The aim is a volume per atom of 12.761 Å³ (tolerance 0.030 Å³) for ZrTi7N4 (Cm), to be reached by varying the biaxial strain in the (001) plane. Calculations use PW91 in SIESTA 5.4.2. No setting other than -2, -1, 0, +1 and +2 % can be sampled.

A first calculation at 0 % returns 12.959 Å³. The value obtained so far is too high. It is known that stretching a crystal usually gives it more volume, so the search moves to −1 % and obtains 12.831 Å³.

From a straight line through the last two runs, the target lies near −1.5 %. Running at the nearest setting, −2 %, yields 12.705 Å³. The target of 12.761 Å³ lies between the results for the neighbouring settings −2 % and −1 %, but neither is within the tolerance. The closest is −2 %, with 12.705 Å³. Linear interpolation between the two places the target at about −1.6 %.

For reference, each run is listed below in order of execution.

```
strain (%)  volume per atom (Å³)
0                         12.959
−1                        12.831
−2                        12.705
```